Goal: a density of 6.903 g/cm³ (within 0.010 g/cm³) for TiSnC2 (R-3m), to be reached by adjusting the pressure. All runs used PBEsol in Quantum ESPRESSO. Only the settings 0, 1.5, 3 and 6 GPa were available for runs.

Started at 0 GPa. Result: 6.810 g/cm³.

So far the result was too low. It is known that pressure raises the density. On that basis 1.5 GPa was chosen next. It gave 6.860 g/cm³.

A linear estimate placed the target at about 2.8 GPa. The run was made at 3 GPa instead, as the nearest possible setting, and gave 6.908 g/cm³.

That met the target within the tolerance. The search was closed after three runs.